# Searching point defects in crystals that contain nitrogen for a chosen change in volume per atom

Task: among 11 point defects in crystals that contain nitrogen, find one whose change in volume per atom is 1.6 %, within 0.2 %. The change in volume per atom comes from PBEsol calculations in the unnamed code, done one at a time. Earlier calculations give the distance to the site's neighbours for each candidate, as listed below.

| candidate | crystal structure | defect | mean distance to neighbours (Å) |
|---|---|---|---|
| MgGa2SiN4 | I-42m | In-doped, cell of 40 atoms | 2.12 |
| Sr3MnN3 | P6_3/m | S-doped, cell of 28 atoms | 2.13 |
| AlGa3AsN3 | P3m1 | 5.56% C | 1.97 |
| Zr2InN | P6_3/mmc | 25% P | 2.48 |
| AlIn3N4 | Cm | Si-doped, cell of 32 atoms | 2.41 |
| ZrTi4N5 | C2/m | Mo-doped, cell of 30 atoms | 2.18 |
| Hf2Ta3NbN6 | P-6m2 | Sb-doped, cell of 48 atoms | 2.34 |
| Ta3Nb5N8 | Pm | Zr-doped, cell of 32 atoms | 2.24 |
| SiN2 | Pa-3 | Ni-doped, cell of 48 atoms | 1.92 |
| NbN | WC type | W-doped, cell of 36 atoms | 2.18 |
| ScInN2 | Cm | C-doped, cell of 36 atoms | 2.18 |

Previous results for point defects in crystals that contain nitrogen suggest a link: a larger distance to the site's neighbours mostly comes with a larger change in volume per atom. The choice of candidates follows this.

The first calculation, for Mo-doped ZrTi4N5, gives 0.3 %. That is too low, so the next candidate has a larger distance to the site's neighbours: Sb-doped Hf2Ta3NbN6, with 2.34 Å. It gives 1.5 %. That settles it: this is the crystal that was looked for.